Finding a crystal with a given heat capacity at 300 K among crystals of space group Pa-3

Which of 11 crystals of space group Pa-3 has a heat capacity at 300 K of 21.12 J/(K·mol of atoms), to within 0.20 J/(K·mol of atoms)? Calculations with PET-OMAD-S in UPET, one candidate at a time, answer this. From previous calculations, the mean nearest-neighbour distance of each candidate is as follows.

```
candidate  mean nearest-neighbour distance (Å)
SnO2                                     2.087
SiO2                                     1.820
NiSe2                                    2.414
RhSe2                                    2.483
NiAs2                                    2.374
OsS2                                     2.279
PdAs2                                    2.457
PtAs2                                    2.451
RuSe2                                    2.459
NiP2                                     2.211
RuTe2                                    2.646
```

Among crystals of space group Pa-3, a larger mean nearest-neighbour distance has mostly gone with a higher heat capacity at 300 K in earlier results. We use this to choose the next candidate.

We start with PdAs2, which gives 23.63 J/(K·mol of atoms).

Too high, then, so we look for a smaller mean nearest-neighbour distance and pick OsS2 (2.279 Å). The result is 21.22 J/(K·mol of atoms).

That matches the target of 21.12 J/(K·mol of atoms), and the search stops after two runs.